Using rigid-ion Morse in LAMMPS 22 Jul 2025, we look for the strain along [001] under uniaxial stress that brings the density of Ba2TiSnO6 (Fm-3m) to 6.681 g/cm³, within 0.005 g/cm³. Keep in mind, though, that runs are possible at -2, -1, 0, +1 and +2 % and nowhere in between.

Our opening run at 0 % yields 6.658 g/cm³. The value so far is too low, and since stretching a crystal usually lowers its density, the next setting to try is -2 %, which gives 6.701 g/cm³. A straight line through the last two runs reaches the target at about -1.1 %. The nearest setting we can use is -1 %, and it gives 6.680 g/cm³. This lands close enough to 6.681 g/cm³, so we are done after three runs.